# Adjusting biaxial strain in the (001) plane to reach a set in-plane stress for ZrTiTa2N4 (Pmm2)

Runs with PBEsol in VASP 6.6.1 are used to locate the biaxial strain in the (001) plane at which the in-plane stress of ZrTiTa2N4 (Pmm2) equals −10.3 GPa, within 2.0 GPa. Available settings for the runs: -2, -1, +1 and +2 %. No other values can be run.

Starting at +1 %, the result is 6.4 GPa. The value is too high. More stretching needs more tensile stress, so the search moves to −2 %, which gives −14.3 GPa.

Straight-line estimate: −1.4 %. Next run at the nearest available setting, −1 %. Result −6.8 GPa. −2 % and −1 % are adjacent settings. The target −10.3 GPa lies between their results, but neither is within tolerance. Closest: −1 %, with −6.8 GPa. Linear interpolation between the two reaches the target at about −1.5 %.